# Which of the crystals of space group C2/m that contain nickel has the Debye temperature I am after

Using PET-OMat-S in UPET 0.3.1, I compute the Debye temperature of one candidate after another among 14 crystals of space group C2/m that contain nickel until one is at 443.64 K to within 10.00 K. I list the known mean atomic mass of every candidate here:

```
candidate	mean atomic mass (u)
In2Ni3Bi2	118
Fe2Ni2Mo	65
Ni4Pt3	117
In2NiAg	99
CoNi4Si10	38
Co2NiSn2S2	68
NiSnP2O8	31
Co3Ni2Si10	38
NiCu3Ag2	78
Ni2BC	35
Fe7Ni	56
NiPd	83
Ni3Cu4	61
Ga2Ni3Sn2	79
```

Previous results for crystals of space group C2/m that contain nickel link a higher mean atomic mass with a lower Debye temperature in most cases, and I choose the next candidate with that in mind.

The first candidate is Ni4Pt3, and its Debye temperature comes out as 324.72 K.

The result is below the target, so I picked Ga2Ni3Sn2, with a lower mean atomic mass of 79 u. Result: 298.54 K.

The result for Ga2Ni3Sn2 moved away from the target, against the rule of thumb, so the mean atomic mass is not all that counts. To bring the value up I chose Co3Ni2Si10, whose mean atomic mass of 38 u is lower. Its result is 474.05 K.

To bring the value down I chose Fe7Ni, whose mean atomic mass of 56 u is higher. Its result is 446.07 K.

This is within tolerance, so the search ends here after four runs.